### MgZnCdO3 (P-3m1): setting the strain normal to the plane by biaxial strain in the (11-20) plane

For MgZnCdO3 (P-3m1), the strain normal to the plane depends on biaxial strain in the (11-20) plane. Which value gives -0.8 %, within 0.2 %? PBEsol calculations in Quantum ESPRESSO 7.5 decide. For this search, the available settings are -2, -1, +1 and +2 %. Values in between cannot be calculated.

The search begins at -1 %, with a result of 0.9 %.

Here the result is too high. It is known that a crystal that is stretched in a plane usually gets thinner across it. Following this, we try +2 %. It yields -1.6 %.

Next comes a linear estimate. The last two runs point to about +1.0 %. At +1 %, the closest setting, the result is -0.9 %.

This is within the tolerance. The search ends.

The next table collects the runs described above. Their order is the order in which they were made.

| strain (%) | normal strain (%) |
|---|---|
| -1 | 0.9 |
| 2 | -1.6 |
| 1 | -0.9 |